**Which strain along [010] under uniaxial stress gives GeSn (Imm2) the wanted mean nearest-neighbour distance**

To find the strain along [010] under uniaxial stress at which GeSn (Imm2) has a mean nearest-neighbour distance of 2.5811 Å (within 0.0004 Å), I ran GFN1-xTB calculations in tblite 0.8.0. The set of possible settings is fixed: -2, -1, 0, +1 and +2 %.

I started at 0 %, which gives 2.5853 Å. So far the value is too high. The next setting follows from the fact that stretching a crystal usually moves its atoms apart, which points to −2 %. Its result is 2.5809 Å. That meets the target within the tolerance, and the search ends there.